Finding a crystal with a chosen band gap among crystals that contain aluminium

The question is which of 12 crystals that contain aluminium has a band gap of 3.06 eV, to within 0.10 eV. To answer it, we calculate the band gap candidate by candidate, using LDA in VASP.

The table below lists the volume per atom for each candidate, taken from earlier calculations.

```
candidate,volume per atom (Å³)
La2AlRuS6 (P4/mmm),19.242
ScAlBi2O6 (R3),11.895
Al3InO6 (C2/m),10.500
AlGa4In3P8 (R3m),21.587
LaYAl2O6 (Imm2),10.222
Al2CoRh (P4/mmm),11.951
Y2ScAlGaIn3N8 (Cm),11.652
Al3Ga3WO12 (R3),9.337
AlGaIn2Sb3As (Pmm2),29.357
Al3BiO6 (R3),9.769
Al3Ga3P4N2 (Cm),16.561
Al3Co (Cu3Au type),12.993
```

We can use a trend seen in earlier results for crystals that contain aluminium. Those with a larger volume per atom mostly have a smaller band gap, which tells us where to look. For Al2CoRh, the first one we try, the band gap is 0.00 eV. That is too low, so next we try a crystal with a smaller volume per atom: Al3Ga3WO12, whose volume per atom is 9.337 Å³. It gives 3.07 eV. This crystal meets the target of 3.06 eV, so no more candidates need to be checked. In total the search took two runs.